Elastic constant C33 as a selection criterion for crystals of space group P3m1

From a set of 10 crystals of space group P3m1, a crystal with an elastic constant C33 of 153.42 GPa, allowing a deviation of 2.00 GPa, is to be found. Each candidate is calculated individually in tblite 0.8.0 at the GFN1-xTB level. For each candidate, the mean nearest-neighbour distance obtained in earlier calculations is shown below.

| candidate | mean nearest-neighbour distance (Å) |
|---|---|
| Ga3AsP2 | 2.4482 |
| In3AsP2 | 2.5866 |
| Al3AsP2 | 2.3888 |
| Si4Ge3Sn5 | 2.5247 |
| Ga2InAs3 | 2.4821 |
| Al2Ga4As3P3 | 2.4346 |
| AlGa3SbP3 | 2.4334 |
| Ge11Pb | 2.5236 |
| Si5Ge2SnC4 | 2.0083 |
| Al2Ga6As7P | 2.4555 |

Candidates are selected using a trend found in earlier results for crystals of space group P3m1: those with a larger mean nearest-neighbour distance mostly have a lower elastic constant C33.

1. A first calculation is made for Ga3AsP2, yielding 125.02 GPa.
2. This result is below the target, so a crystal with a smaller mean nearest-neighbour distance is taken next: Al3AsP2, whose mean nearest-neighbour distance is 2.3888 Å. It gives 131.36 GPa.
3. A smaller mean nearest-neighbour distance is sought in the next candidate because the last result lies below the target. This leads to Si5Ge2SnC4, with 2.0083 Å, which gives 266.59 GPa.

The search was concluded without a match after three runs. Based on the results obtained and the rule used to guide the search, the sought crystal is expected to have a mean nearest-neighbour distance between 2.0083 Å and 2.3888 Å, but none of the untried candidates falls within this range. The closest result was obtained for Al3AsP2, with 131.36 GPa.